**Going through crystals that contain zinc to match a minimum direct gap**

Let's search 16 crystals that contain zinc for one whose minimum direct gap comes to 0.584 eV, within 0.070 eV, calculating one candidate at a time with PBE in CP2K 2026.2. Already known for each candidate is its mean atomic mass, shown below.

| candidate | mean atomic mass (u) |
|---|---|
| Zn3SeS2 (I-4m2) | 57 |
| MgZn5S6 (Pmm2) | 45 |
| Zn3Cd2HgS6 (P3m1) | 68 |
| Zn3Cd2S5 (R3m) | 58 |
| Cs2ZrZn3F12 (R-3m) | 43 |
| ZnCd2Se3 (I-4m2) | 88 |
| ZnGeCS (Pmm2) | 46 |
| ZnAl2SnN4 (Pm) | 37 |
| MgZnAl4Se8 (F-43m) | 59 |
| MgZnO2 (P4/mmm) | 30 |
| Zn2SeS (Cm) | 60 |
| MgZn2WO6 (I4/m) | 43 |
| Zn2SiSnN4 (Pc) | 42 |
| ScZnGaO4 (R3m) | 35 |
| ZnHgF4 (I4_1/amd) | 57 |
| Zn5Se2S3 (R3m) | 58 |

We can lean on earlier results here. For crystals that contain zinc, a higher mean atomic mass mostly comes with a smaller minimum direct gap.

Our first calculation is for Cs2ZrZn3F12, which comes to 3.833 eV.

That is too high, so a crystal with a higher mean atomic mass comes next: ZnCd2Se3, with a mean atomic mass of 88 u. It gives 0.587 eV.

So this is the crystal we were looking for.